### Screening crystals that contain lutetium for a target maximum zone-centre phonon frequency without LO shift

Among 8 crystals that contain lutetium, one with a maximum zone-centre phonon frequency without LO shift of 826.93 cm⁻¹ ± 20.00 cm⁻¹ is sought. Each candidate is calculated in turn, using PBEsol in VASP.

Known mean atomic mass for all candidates:

```
candidate   structure  mean atomic mass (u)
LuAgO2           R-3m                  78.7
Lu2ScAlO6        C2/m                  51.8
LuYO3          P2_1/m                  62.4
Cs2LiLuCl6      Fm-3m                  66.0
LuTaO4          I-4m2                  70.0
LuYO3            R-3c                  62.4
KLuS2            R-3m                  69.5
LaLuAl2O6       Fm-3m                  46.4
```

Earlier results for crystals that contain lutetium show that those with a higher mean atomic mass mostly have a lower maximum zone-centre phonon frequency without LO shift. This guides the choice of candidates.

First candidate: LuYO3 (P2_1/m). Its maximum zone-centre phonon frequency without LO shift is 601.81 cm⁻¹. The value is too low. Lu2ScAlO6, with a lower mean atomic mass of 51.8 u, comes next and gives 723.86 cm⁻¹. That is too low. Next comes a crystal with a lower mean atomic mass: LaLuAl2O6, at 46.4 u. It gives 833.48 cm⁻¹. This crystal matches the target of 826.93 cm⁻¹. The search ends after three runs.